The question is at which biaxial strain in the (001) plane the volume per atom of HfTi3Si4 (Pmn2_1) comes to 14.658 Å³ to within 0.020 Å³. It is answered by calculations with LDA in VASP 6.6.1. No setting other than -1.5, -1, -0.5 and 0 % can be used in the runs.

Run 1, at -1.5 %, gives 14.439 Å³. The current result is too low. It is known that stretching a crystal usually gives it more volume, so the search moves to -1 %, where the value is 14.546 Å³.

Estimate (straight line through the last two runs): about -0.48 %. Next run at -0.5 %, nearest available. Result: 14.654 Å³. The value is within the tolerance, which ends the search after three runs.